I want the Fermi velocity of Zr2TeN (Pmm2) to come to 2.78 ×10⁵ m/s, within 0.04 ×10⁵ m/s, and I search for the biaxial strain in the (100) plane that achieves this with r2SCAN calculations in VASP 6.6.1. I took crystal structures that had already been relaxed with PBE. You can choose among -3, -1.5, 0, +1.5 and +3 %, since these are the settings at which runs can be done.

The first calculation is at 0 %. It gives 3.07 ×10⁵ m/s. Too high, but from one point I do not know which way to move. A second run at +1.5 % gives 2.90 ×10⁵ m/s. A straight line through the last two runs reaches the target at about +2.6 %. The nearest setting available is +3 %, and it gives 2.71 ×10⁵ m/s. The search ends without a match. The target of 2.78 ×10⁵ m/s lies between the results for +1.5 % and +3 %, which are neighbours, yet both miss the tolerance. I report +3 % as the closest, with 2.71 ×10⁵ m/s. Interpolating linearly between the two gives about +2.4 %.